Screening crystals that contain silicon by elastic constant C33

The task is to find, among 11 crystals that contain silicon, a crystal whose elastic constant C33 is 325.3 GPa within 10.0 GPa. Each candidate is calculated in turn with LDA, using CP2K.

The volume per atom of every candidate is already known from earlier calculations. The table lists these values.

```
candidate,volume per atom (Å³)
ZrSiTe (P4/nmm),20.48
SiS2 (P3_221),20.19
SiSn (P-6m2),25.80
Si4Ge5Sn (I-4),21.71
SiSn (R-3m),25.74
TiSiC2 (P-4m2),11.32
ZnSiN2 (P3m1),10.21
Si2SnC3 (I-4m2),11.63
SiGeSn2 (P-4m2),26.52
SiGeS4 (P-4m2),20.15
MnSi2 (I4/mcm),11.96
```

Among crystals that contain silicon, a larger volume per atom mostly goes with a lower elastic constant C33, as earlier results show. The search uses this to pick candidates.

Starting with SiS2, the elastic constant C33 comes out as 128.8 GPa.

Too low, so we move to a smaller volume per atom. For Si2SnC3, with 11.63 Å³, the result is 332.1 GPa.

The match is within the tolerance, so the search over crystals is complete.